At which share of V replaced by Nb does the mean nearest-neighbour distance of TaVN2 (P-6) attain 2.014 Å, within a tolerance of 0.006 Å? This question is addressed by LDA calculations in SIESTA 5.4.2. The set of settings at which runs were possible comprises 0, 33.3, 66.7 and 100 % and no others.

The search starts at 100 % and returns 2.074 Å.
A result that is too high at the outermost setting leaves only one direction open. The subsequent run therefore used 33.3 %, for which the value was 2.010 Å.
With this result inside the tolerance, the search is complete after two runs in total.
The interpolated setting for exactly 2.014 Å is approximately 37.5 %.